In search of the right biaxial strain in its plane: the mean nearest-neighbour distance of SnSeS (single layer)

Using r2SCAN+D3(BJ)-ATM in the unnamed plane-wave code, I looked for the biaxial strain in its plane at which the mean nearest-neighbour distance of SnSeS (single layer) equals 2.6344 Å to within 0.0020 Å. Only the following settings could be computed: 0, +0.75, +1.5 and +3 %.

My first run, at 0 %, gives 2.6199 Å. So far the value was too low. It is well established that stretching a crystal usually moves its atoms apart, so the next setting to try was +0.75 %, and it gave 2.6276 Å. A straight line through the last two runs reaches the target at about +1.41 %. The nearest setting available is +1.5 %, and it gives 2.6355 Å. Since this is within the tolerance, there was no need for another run.